Screening of crystals that contain tungsten for a target elastic constant C11

Among 8 crystals that contain tungsten, a crystal with an elastic constant C11 of 219.9 GPa, within 3.0 GPa, is sought. Candidates are calculated one after the other with r2SCAN+D3(BJ) in the unnamed plane-wave code.

The following table lists the mean nearest-neighbour distance of the candidates, taken from earlier calculations.

```
candidate	mean nearest-neighbour distance (Å)
WMoSe4 (P-6m2)	2.526
WMoSe2S2 (P-6m2)	2.466
WSe2 (P6_3/mmc)	2.528
WMoTe2Se2 (P-6m2)	2.627
LiWO3 (R-3c)	1.958
WTeSe (P-6m2)	2.627
WMoS4 (P-6m2)	2.402
W4TeS7 (P3m1)	2.434
```

The selection is guided by a trend seen in earlier results for crystals that contain tungsten: where the mean nearest-neighbour distance is larger, the elastic constant C11 is mostly lower.

A first calculation was made for WTeSe, giving 172.2 GPa. To bring the result up, a candidate with a smaller mean nearest-neighbour distance is needed. The next calculation is for WMoS4, with a mean nearest-neighbour distance of 2.402 Å, and gives 245.9 GPa. A straight line through the last two results puts the target at a mean nearest-neighbour distance of about 2.481 Å. Of the remaining candidates, WMoSe2S2 comes nearest (2.466 Å), and it gave 220.3 GPa. Since this crystal meets the target, it is taken as the result of the search, which required three runs.